To find the biaxial strain in the (001) plane that brings the in-plane stress of NiCu4Ag2Pt (P4/mmm) to 2.66 GPa (within 0.20 GPa), a series of PET-OMAD-S calculations was run in UPET 0.3.1. Only the following settings can be checked: -2.4, -1.2, +1.2 and +2.4 %.

Starting at -2.4 % yields -1.13 GPa. Current result: too low. It is known that more stretching needs more tensile stress. That points to -1.2 %, which gives -0.80 GPa. Continuing in the same direction to +1.2 % yields 1.21 GPa. Drawing a straight line through the last two results puts the target near +2.9 %. At +2.4 %, the nearest setting available, the result is 2.74 GPa. This lies within tolerance of the target of 2.66 GPa, and the search ends after four runs.